The task is to determine the uniaxial strain along z that brings the volume per atom of Pd (fcc) to 15.9 Å³ within 0.1 Å³. All runs use PBE in the unnamed plane-wave code. The set of permitted settings is -0.66, 0, +0.82, +1.82 and +3.76 %. Runs outside this set are not possible.

Starting at 0 %, the calculation gives 15.3 Å³.

Stretching a crystal usually gives it more volume. With the value too low, this points to +0.82 % as the next setting. Result: 15.5 Å³.

By a linear estimate, the target lies at about +2.46 %. Running at the nearest available setting, +1.82 %, gives 15.6 Å³.

Drawing a straight line through the last two points puts the target near +4.82 %. The run at +3.76 %, the closest available setting, gives 15.9 Å³.

The result meets the target of 15.9 Å³ within tolerance. The search ends after four runs.

The runs are summarized below in the sequence in which they were carried out.

```
strain (%)  volume per atom (Å³)
0                           15.3
0.82                        15.5
1.82                        15.6
3.76                        15.9
```